Task: determine the thickness of a film with (11-20) faces for which the density of states near the Fermi level of TaN (WC type) equals 0.50 states/eV per atom to within 0.01 states/eV per atom, using PBEsol calculations in SIESTA 5.4.2. We may carry out runs at 4.4, 5.9, 7.3 and 8.8 Å and at no intermediate or additional settings.

At 4.4 Å the result is 1.00 states/eV per atom. The first run, at the outermost setting, gave a value that is too high. With that, the search can only move in one direction. Next comes 5.9 Å, with a result of 0.55 states/eV per atom. The step was in the correct direction yet fell short, so we move further, to 8.8 Å, and obtain 0.50 states/eV per atom. This falls within the tolerance, which ends the search.